### Picking one of the crystals that contain lithium by its density

Which of 17 crystals that contain lithium has a density of 5.22 g/cm³, within 0.20 g/cm³? To find out, we calculate the density for one candidate after another with MACE-MPA-0 in MACE. The mean atomic mass is already known for every candidate and is listed below.

```
candidate      structure  mean atomic mass (u)
KLi2AuO2            I4mm                 46.99
SrCaLi8B4O12        P2/m                 16.09
LiNbS2          P6_3/mmc                 40.99
LiPt7              Fm-3m                171.56
LiAl10CuO16         P2/m                 21.30
LiLa2ZnTl2         P-6m2                126.48
LiAl7              P-6m2                 24.48
LiIn2Cu3        P6_3/mmc                 71.20
LiZr2AsO6         P4/mmm                 36.03
Cs2Li2SiO4           P-1                 41.31
Li6MgO4           P6_3mc                 11.81
Li7BiO6               R3                 25.25
Li2ScRhO4          P-3m1                 28.22
Cs4Na3LiSi2O8         P1                 43.98
LiAlO2          P4_12_12                 16.48
LiSbSe2         I4_1/amd                 71.66
Li4GaAu2Pb           R3m                 87.33
```

The choice is guided by a pattern seen in earlier results for crystals that contain lithium: a higher mean atomic mass mostly comes with a higher density. Starting with LiZr2AsO6, the density is 4.24 g/cm³. Because the result is too low, we choose KLi2AuO2 next, whose mean atomic mass of 46.99 u is higher. Its value is 5.27 g/cm³. Since the result agrees with the target value, 5.22 g/cm³, within the tolerance, this is the crystal we wanted.